Using PBEsol in FLEUR, I looked for the pressure at which the Fermi velocity of Ag (P6_3/mmc) equals 13.490 ×10⁵ m/s to within 0.007 ×10⁵ m/s. The settings available to me were limited to 0, 2.5, 5 and 7.5 GPa.

I started at 2.5 GPa and got 13.549 ×10⁵ m/s.

That is too high, and one run does not tell me which way to go, so I tried 0 GPa next. It gives 13.494 ×10⁵ m/s.

This falls within the tolerance, and I stopped there.